### The volume per atom of SrCa3F8 (Pm-3m) as a function of strain along [111] under uniaxial stress

For SrCa3F8 (Pm-3m), the strain along [111] under uniaxial stress is sought at which the volume per atom equals 14.12 Å³ to within 0.01 Å³. The calculations employ PBEsol and were run in CP2K 2026.2. Calculations can be carried out only at the following settings: 0, +1, +2 and +3 %.

The initial run was made at 0 % and produced 14.06 Å³. It is established that stretching a crystal usually gives it more volume. Given that the value so far is too low, the next setting to examine is +2 %, and its result is 14.15 Å³. A linear estimate from the last two results places the target at about +1.3 %. The run was made at +1 %, the closest setting available, and yielded 14.11 Å³. The tolerance is met, and the search is accordingly closed.

The runs described above are listed below in the order in which they were carried out.

```
strain (%)  volume per atom (Å³)
0                          14.06
2                          14.15
1                          14.11
```